**Finding a crystal among crystals of space group Imm2 that contain arsenic that has the wanted shear modulus**

Which of these 9 crystals of space group Imm2 that contain arsenic has a shear modulus of 37.29 GPa, within 0.70 GPa? The shear modulus is calculated with r2SCAN in VASP 6.6.1, one candidate at a time.

From earlier calculations, the candidates have the following values of formation energy:

| candidate | formation energy (eV/atom) |
|---|---|
| Ga3Sb2As | -0.287 |
| Ga3AsP2 | -0.496 |
| Al3AsP2 | -0.706 |
| Al3SbAsP | -0.491 |
| In3SbAsP | -0.300 |
| In3AsP2 | -0.375 |
| AlGa2As2P | -0.535 |
| Ga2InAs2P | -0.435 |
| Al3Sb2As | -0.360 |

Earlier results for crystals of space group Imm2 that contain arsenic show that those with a higher formation energy mostly have a lower shear modulus. This helps decide which candidate to try next.

We start with Ga3AsP2, which gives 53.86 GPa.

Since that is too high, we pick Ga3Sb2As, whose formation energy is higher at -0.287 eV/atom. Its result is 37.65 GPa.

This crystal is the one we were after, and the search ends.